Question: at which share of Al replaced by Zn does the lattice parameter a of TaNbAl6 (P4/mmm) reach 3.8543 Å, within 0.0006 Å? I answer it with PBE calculations in GPAW. Runs are possible at 0, 4.17, 8.33 and 16.67 % only, so I have to work with those points.

Run 1, at 0 %, gives 3.8567 Å. With the first run at an end of the range and its value too high, only settings on one side remain. I tried 4.17 % and got 3.8540 Å. That is within the tolerance, so I stop here after two runs. From interpolation between the runs, 3.8543 Å itself would fall at about 3.71 %.